The band gap of MgCd3Te4 (Cm) is to be brought to 0.78 eV, within 0.01 eV, by adjusting the biaxial strain in the (010) plane. Each run is a PBEsol calculation in VASP 6.6.1. The settings open to calculation are restricted to -1.2, 0, +1.2 and +2.4 %.

A first run at -1.2 % gives 1.04 eV. At the extreme setting used first, the value was too high. This leaves only the settings on one side to be tried. The run at +1.2 % gives 0.91 eV.

Further along in the same direction, at +2.4 %, the result is 0.79 eV. That result lies within the tolerance, and the search is complete.